The task is to find which of 13 crystals of 5 elements has a formation energy of -0.9210 eV/atom, within 0.0900 eV/atom. For this, the formation energy of one candidate after another is calculated with PBE, using GPAW 26.7.0. For each candidate, the volume per atom has been calculated before. The values are as follows.

| candidate | structure | volume per atom (Å³) |
|---|---|---|
| BaSrZrTiO6 | Pm | 13.72 |
| K4Na4SiGe3As8 | C2 | 28.85 |
| SrCaTiSnO6 | Pmmm | 12.79 |
| TaVMo8Si3Ge3 | C2 | 14.83 |
| BaTiSnPbO6 | F-43m | 13.50 |
| NaAgBi2P4Se12 | P1 | 28.17 |
| Sn2Pb2TeSe2S | P4/mmm | 29.50 |
| SiGeCSO | Cc | 17.35 |
| ZrHf2Si4SnO16 | Immm | 10.44 |
| NaLiTaNbS6 | R3 | 20.79 |
| CoNi2PdSi2Ge2 | Pm | 13.59 |
| SnPb4TeSeS3 | Imm2 | 28.96 |
| MgCdWMoO8 | P2 | 12.09 |

From earlier results it is known that, for crystals of 5 elements, the formation energy is mostly higher when the volume per atom is larger. This rule, which is limited to crystals of 5 elements, is followed here. The calculation is first made for K4Na4SiGe3As8, giving -0.3449 eV/atom. The value is too high. The next candidate is therefore NaLiTaNbS6, whose volume per atom of 20.79 Å³ is smaller, and -0.9375 eV/atom is found for it. The target, -0.9210 eV/atom, is met within the tolerance, so the search ends with this crystal after two runs.